### TaWC2 (R-3m): the mean nearest-neighbour distance as a function of the strain along [1-100] under uniaxial stress

The task is to determine the strain along [1-100] under uniaxial stress that brings the mean nearest-neighbour distance of TaWC2 (R-3m) to 2.1970 Å ± 0.0010 Å, by calculations with PBE in CP2K 2026.2. The accessible settings are limited to -0.8, 0, +0.8 and +1.6 %.

Run one is made at 0 % and gives 2.2007 Å. The current result is too high, and stretching a crystal usually moves its atoms apart. This points to −0.8 % as the next setting. The run there gives 2.1935 Å. No available setting reaches the target of 2.1970 Å within the tolerance. It lies between the results for the neighbouring settings −0.8 % and 0 %. The closer of these is −0.8 %, which gives 2.1935 Å. By linear interpolation, the target would be reached at about −0.41 %.